### Adjusting the share of O replaced by N to set the lattice parameter b of SnSiO4 (Cmmm)

This search aims to find the share of O replaced by N at which SnSiO4 (Cmmm) attains a lattice parameter b of 6.475 Å, to within 0.002 Å, using PBEsol calculations in the unnamed plane-wave code. Only the settings 0, 3.12, 6.25 and 12.5 % were available for the calculations, and any answer must be drawn from them.

Starting at 0 %, the calculation returns 6.433 Å. With the first run at a limit of the range and its value too low, the search could move in one direction only. It turned next to 3.12 %, and the result was 6.444 Å.

A straight line through the last two runs reaches the target at about 11.9 %. The nearest available setting is 12.5 %, which gives 6.476 Å. This lies within the tolerance, so the search ends here.

The table below lists every run described above, in the order in which it was made.

```
share replaced (%)  b (Å)
0                   6.433
3.12                6.444
12.5                6.476
```